Which biaxial strain in the (0001) plane gives AlIn4Sb3P2 (R3m) a mean nearest-neighbour distance of 2.663 Å within 0.001 Å? Runs with PBEsol in VASP answer this. Runs are possible only at 0, +0.75, +1.5 and +2.25 %.

At +1.5 %: 2.659 Å.

+2.25 % comes next, because the value is too low and stretching a crystal usually moves its atoms apart. It yields 2.665 Å. Between +1.5 % and +2.25 % the result passes 2.663 Å, but neither setting is close enough. Best available: +2.25 %, 2.665 Å. Estimated crossing by linear interpolation: about +2.00 %.